Selecting from crystals of four elements by effective hole mass

The task is to find, among 11 crystals of four elements, one whose effective hole mass equals 0.230 mₑ within 0.040 mₑ. Calculations with r2SCAN+D3(BJ) in the unnamed code are done one candidate at a time.

Earlier calculations give the minimum direct gap for every candidate. The following table lists them.

```
candidate     structure  minimum direct gap (eV)
ZnAg2SiS4        Pmn2_1                     1.91
YSc2Ga2N5          Imm2                     1.43
Ga5AsP3N           Imm2                     0.90
GaIn3Se3S            Pm                     0.97
YSc2InN4          I-4m2                     1.16
Ga3In3Te4Se2         Cm                     0.90
GaInSeS2         Cmc2_1                     2.11
CaBiAsO6           P312                     2.46
Zn2GeSnAs4          I-4                     0.57
AlGa2In3As6          C2                     0.70
AlB5P3N3           Amm2                     0.79
```

We draw on earlier results for crystals of four elements. In these, a larger minimum direct gap usually comes with a larger effective hole mass. The search is guided accordingly.

A first calculation, for ZnAg2SiS4, gives an effective hole mass of 1.006 mₑ. The result lies above the target. We therefore turn to a crystal with a smaller minimum direct gap: YSc2Ga2N5, at 1.43 eV. Its value is 0.441 mₑ. A straight line through the two latest results suggests a minimum direct gap of about 1.25 eV. Since YSc2InN4 lies nearest, at 1.16 eV, it is calculated next. The value is 0.426 mₑ. The value is too high. A smaller minimum direct gap is called for, so Ga5AsP3N comes next (0.90 eV). The result is 0.210 mₑ. The result matches the target of 0.230 mₑ. This crystal is the one sought.